This search targets an ionisation energy of 3.89 eV (within 0.10 eV) among 15 films that contain indium. I calculate candidates one by one with LDA in CP2K. The geometries come from an earlier relaxation with r2SCAN, not from the method used for the properties. For each candidate, earlier calculations provide the band gap, which I list below.

| candidate | crystal structure | film | band gap (eV) |
|---|---|---|---|
| YSc2InN4(100) | I4/mmm | 4.6 Å | 1.17 |
| In5Sb2As3(100) | I-4m2 | 8.9 Å | 0.55 |
| Ga2InP3(110) | Cmc2_1 | 11.6 Å | 1.45 |
| InBP2(11-20) | P3m1 | 3.6 Å | 0.84 |
| YScInN3(110) | I4mm | 4.7 Å | 0.58 |
| Ga2In3P5(100) | C2 | 9.0 Å | 1.05 |
| GaInF6(11-20) | R-3 | 12.9 Å | 2.99 |
| CuInS2(110) | I-42d | 3.9 Å | 1.45 |
| In3As2P(100) | Imm2 | 4.3 Å | 1.61 |
| Sc4InN5(010) | Immm | 9.0 Å | 0.66 |
| ScInO3(0001) | R-3 | 9.6 Å | 2.82 |
| Al2InBP4(11-20) | P3m1 | 5.6 Å | 0.30 |
| AlInO3(11-20) | R3m | 9.7 Å | 1.26 |
| GaInSb2(11-20) | R3m | 4.5 Å | 1.00 |
| In3P2N(11-20) | P3m1 | 3.9 Å | 1.55 |

Earlier results for films that contain indium show that those with a larger band gap mostly have a higher ionisation energy. I use this trend to guide the choice of the next candidate. The first candidate is Sc4InN5(010), for which I obtain 4.29 eV. Since the value is too high, the next candidate should have a smaller band gap. I take YScInN3(110) (0.58 eV), which yields 3.95 eV. This crystal is the one sought, as its value is close enough to 3.89 eV to meet the tolerance.